**Exercise: screening crystals that contain hydrogen for a target Young's modulus**

We are given 15 crystals that contain hydrogen. We look for one whose Young's modulus equals 32.16 GPa to within 5.00 GPa. Each candidate is calculated separately with PET-OMAD-S in UPET 0.3.1. Before starting, we collect the volume per atom of each candidate. These results come from earlier calculations and appear in the table below.

```
candidate    structure  volume per atom (Å³)
ScBiH6           Fm-3m                 16.72
Mg2WMoH4O10         P1                 11.81
Na4HI3           Pm-3m                 30.27
Li6H5F            C2/m                  7.91
LuHO2           Pmn2_1                 10.85
KNaH2           P4/mmm                 18.27
NaLi3H4          Pm-3m                  9.66
K4H3Cl           Pm-3m                 25.86
K4HBr3           Pm-3m                 33.43
Mg2FeH6          Fm-3m                  7.07
SrH2              Pnma                 14.25
Na4H3Cl          Pm-3m                 17.37
BeH2            P3_121                  7.32
NaHF2           I4/mcm                  9.90
SrAl2H2          P-3m1                 15.96
```

Among crystals that contain hydrogen, a larger volume per atom mostly goes with a lower Young's modulus. This is known from earlier results. It helps us choose the next candidate.

The search begins with BeH2, which gives 56.80 GPa.

That value is too high. A larger volume per atom should help, so we try Mg2WMoH4O10 (11.81 Å³). The result is 74.10 GPa.

The rule of thumb fails for Mg2WMoH4O10. Its result lies further from the target. The volume per atom is only a rough guide, and we continue. We are above the target. We therefore move to a larger volume per atom. The candidate KNaH2 has 18.27 Å³ and gives 31.02 GPa.

The result agrees with the target 32.16 GPa within the tolerance. The search ends with this crystal after three runs.